Finding a target formation energy among crystals that contain copper

Sought here is a crystal among 11 crystals that contain copper with a formation energy of -1.6084 eV/atom, within 0.0700 eV/atom. Values come from PBE in Quantum ESPRESSO 7.5, one candidate at a time.

The mean nearest-neighbour distance of each candidate is known from earlier calculations, as listed below.

```
candidate	structure	mean nearest-neighbour distance (Å)
Cu4SeSO10	Cm	1.71
Ba2CuSb2O6	I4/mmm	2.20
LiCu2P2	I4/mmm	2.39
In3Cu7	C2	2.65
Cu2AgRu	P3m1	2.61
Al4Cu	R-3m	2.70
CuAgF2	P4/mmm	2.37
TaCu	CsCl type	2.70
MgMn3Cu2O8	R-3m	1.96
CoCuAg	P3m1	2.58
Al2Cu3Ir3	R-3m	2.54
```

Earlier results for crystals that contain copper show that those with a larger mean nearest-neighbour distance mostly have a higher formation energy. This guides the choice.

The first candidate is Al2Cu3Ir3, and its formation energy comes out as -0.1337 eV/atom. With the value too high, MgMn3Cu2O8 is tried next for its smaller mean nearest-neighbour distance of 1.96 Å. Result: -1.5962 eV/atom. That matches the target of -1.6084 eV/atom, so this is the crystal the search was looking for. Total: two runs.